Using VASP 6.6.1 at the PBEsol level, I search for the pressure that brings the lattice parameter c of HfVO4 (Cmmm) to 3.075 Å, with a tolerance of 0.001 Å. I could only run calculations at 0, 2, 4 and 8 GPa, so the answer is restricted to these settings.

I start at 0 GPa and obtain 3.080 Å. At this point my result was too high. It is known that pressure usually shortens the lattice parameters, so the next setting I chose was 2 GPa, and it yielded 3.075 Å. The result agrees with 3.075 Å within the tolerance, which concluded the search. In total I made two runs.